## Searching crystals that contain aluminium for a chosen formation energy

One by one, 10 crystals that contain aluminium are calculated with r2SCAN+rVV10 in the unnamed plane-wave code, with the goal of finding a formation energy of -0.33 eV/atom within 0.06 eV/atom.

Earlier calculations provide the mean nearest-neighbour distance for all of the candidates, summarised in the table that follows.

```
candidate	structure	mean nearest-neighbour distance (Å)
Al2GaSbAs2	P3m1	2.485
AlIn6N7	C2/m	2.207
Al4Si4TeS3	Pm	2.359
Sc3AlO	Pm-3m	2.361
YAl3O6	R3	1.900
Sc3AlGaN5	R3m	2.158
AlNiCu2	P4/mmm	2.495
AlRu2Mo	Heusler	2.627
Al5Ag	C2/m	2.820
Al2B4AsN5	Cm	1.556
```

Earlier results give a useful pointer here: among crystals that contain aluminium, those with a larger mean nearest-neighbour distance tend, in most cases, to have a higher formation energy as well.

The search starts with Sc3AlO, whose formation energy is found to be -1.62 eV/atom. This is too low, so a crystal with a larger mean nearest-neighbour distance is chosen next: AlRu2Mo, with a mean nearest-neighbour distance of 2.627 Å. It gives -0.34 eV/atom. Since this result falls within the tolerance, this is the crystal that was sought, found after two runs.